Selecting crystals that contain oxygen by band gap

The target is a band gap of 1.94 eV, within 0.20 eV, among 12 crystals that contain oxygen. Each candidate is calculated in turn with vdW-DF-cx, using Quantum ESPRESSO. The geometries used here come from an earlier relaxation with PBEsol. The mean atomic mass of each candidate is already known:

| candidate | mean atomic mass (u) |
|---|---|
| HfTiO4 (Pc) | 48 |
| SrCa2Ti3O9 (Amm2) | 30 |
| Mg2ZnO3 (I4/mmm) | 27 |
| RuO2 (Pa-3) | 44 |
| Bi2SeO2 (I4/mmm) | 106 |
| AlAsO4 (P3_121) | 28 |
| GaBO3 (R-3c) | 26 |
| W3MoO12 (I4mm) | 52 |
| ZrHfO4 (P2_1/c) | 56 |
| TaO2 (rutile) | 71 |
| GeO2 (Pa-3) | 35 |
| TiSiO4 (F-43m) | 23 |

Among crystals that contain oxygen, a higher mean atomic mass has mostly gone with a smaller band gap in earlier results, and the search uses this to choose. Starting with W3MoO12 gives 0.39 eV. Since the result falls short of the target, SrCa2Ti3O9 follows, its mean atomic mass being lower at 30 u. The result is 2.15 eV. On a straight line through the previous two results, the target falls at a mean atomic mass of about 33 u. Next is GeO2 (35 u), giving 1.13 eV. After three runs, the search ends without a match. The guiding rule and the values obtained place the mean atomic mass of the wanted crystal between 30 u and 35 u, yet no candidate left untried has a value in this interval. Closest was SrCa2Ti3O9, with 2.15 eV.